For AlN (wurtzite), the question was at which strain along [11-20] under uniaxial stress its band gap would equal 5.14 eV, within 0.02 eV. It was answered with HSE06@PBE calculations run in GPAW 26.7.0. The crystal structures had been relaxed with PBE before these calculations. Only 0, +1.2, +2.4 and +3.6 % were available as settings for the runs.

The starting point was +3.6 %, where the value came out as 5.10 eV. Starting from an extreme setting gave a value that was too low. With every remaining setting on one side, +2.4 % was tried next, and the result was 5.20 eV. No setting met the target. The target of 5.14 eV lay between the results for the neighbouring settings +2.4 % and +3.6 %, but neither result was within the tolerance. The closest was +3.6 %, with 5.10 eV. A straight line between the two results reaches the target at about +3.1 %.